# Identifying, among crystals of 5 elements, a crystal of given band gap

Among 12 crystals of 5 elements, one with a band gap of 3.5 eV to within 0.1 eV is sought. Candidates are calculated one after another, using PBE in GPAW.

For each candidate, the mean atomic mass is known in advance. The values are as follows.

| candidate | mean atomic mass (u) |
|---|---|
| SrZrSnPbO6 (Pm) | 60 |
| BaCaZrTiO6 (F-43m) | 41 |
| YScAl8In2N12 (Cm) | 31 |
| CuAu2TeS3I (Cm) | 101 |
| CeYZn2Cu2P4 (Pm) | 61 |
| MgZnSiGeN4 (P1) | 31 |
| CeYCu4Si2Ge2 (P4mm) | 68 |
| Zn3PbTeSe2S (Pm) | 90 |
| YScTaNbO8 (C2) | 45 |
| Sc2GaInCd2C4 (I-42m) | 55 |
| K2SnPbICl5 (Pmmm) | 71 |
| ZnCdSiGeO6 (R3) | 37 |

Within crystals of 5 elements, earlier results associate a higher mean atomic mass mostly with a smaller band gap, which guides the choice.

Starting with CuAu2TeS3I, the calculated band gap is 0.6 eV. With the value too low, the next choice is YScTaNbO8, whose mean atomic mass of 45 u is lower. The calculation gives 3.5 eV. This lies within the tolerance, which identifies this crystal as the one sought.